## A screen of crystals of space group Cmmm by formation energy

Which of 15 crystals of space group Cmmm had a formation energy of -1.170 eV/atom, within 0.080 eV/atom? The formation energy was calculated for one candidate at a time with PBE in CP2K. Previous calculations supplied the starting point, namely the volume per atom of each candidate, listed here.

```
candidate  volume per atom (Å³)
NbPSe4                   23.965
YNi2Rh3                  15.796
SiPb3O8                  13.117
Ag3Au                    17.757
VMo3                     15.306
Hf3TiN4                  11.125
Mg4TeSeS2                21.412
Si3SnO8                   9.157
YGa2Pd                   19.999
Hf2AlGa                  18.666
NaLiTa2O6                11.738
HfTa                     20.043
NbMo3                    16.275
VW3                      15.432
ZrHf2NbN4                11.472
```

The choice of candidates drew on a pattern seen earlier in crystals of space group Cmmm: where the volume per atom was larger, the formation energy was mostly higher as well.

1. YNi2Rh3 was calculated first. Its formation energy came to -0.318 eV/atom.
2. With the result too high, the next pick was NaLiTa2O6, whose volume per atom was smaller at 11.738 Å³. It gave -2.718 eV/atom.
3. Joining the last two results with a straight line suggested a volume per atom near 14.355 Å³. VMo3, at 15.306 Å³, was the nearest remaining choice and gave -0.070 eV/atom.
4. A straight line through the last two results put the target at a volume per atom of about 13.824 Å³. Of the remaining candidates, SiPb3O8 came nearest, with 13.117 Å³, and it gave -1.126 eV/atom.

The match was close enough to -1.170 eV/atom, and the search among the crystals ended with this one.